**Screening of crystals of four elements for a target transverse speed of sound**

Among 14 crystals of four elements, a crystal with a transverse speed of sound of 2.536 km/s (tolerance 0.060 km/s) is sought. Candidates are calculated one after the other with SevenNet-l3i5 using SevenNet 0.13.0. The volume per atom of each candidate is known from earlier calculations and is listed in the following table.

\begin{tabular}{lrr}
\hline
candidate & structure & volume per atom (Å³) \\
\hline
Al3BSb2As2 & Pmm2 & 24.23 \\
HfTiMn2O6 & R3 & 11.84 \\
Ge2SnTeSe2 & P-3m1 & 25.96 \\
Cd2BiSbO6 & R3 & 14.29 \\
Ba3MgP2O & P4/mmm & 32.67 \\
YGa2InO6 & R3 & 11.98 \\
Zn2GaAgS4 & Pmn2\_1 & 21.19 \\
Mg2Zn2SeS3 & P3m1 & 22.56 \\
Hf2NbAlN4 & I-4m2 & 10.98 \\
WMoSi2Ge2 & Cm & 14.52 \\
Hf2SiGeO8 & C222 & 12.04 \\
HfTiSn2O8 & C2/m & 12.19 \\
Ti2VCN2 & I4mm & 9.52 \\
SrAl2PbO6 & P4/mmm & 11.23 \\
\hline
\end{tabular}

For crystals of four elements, a lower transverse speed of sound has mostly been found together with a larger volume per atom in earlier results, and candidates are chosen on this basis. The first crystal calculated is YGa2InO6, with a transverse speed of sound of 3.155 km/s. Since the result is too high, a larger volume per atom is required. The candidate WMoSi2Ge2 (14.52 Å³) gives 3.031 km/s. A straight line through the last two results puts the target at a volume per atom of about 24.66 Å³. Of the candidates left, Al3BSb2As2 comes nearest, at 24.23 Å³. It gives 2.462 km/s. A straight line through the last two results puts the target at a volume per atom of about 22.97 Å³. Of the remaining candidates, Mg2Zn2SeS3 comes nearest (22.56 Å³) and gives 2.505 km/s. This crystal is accordingly taken as the one that was looked for, and no further crystals are examined.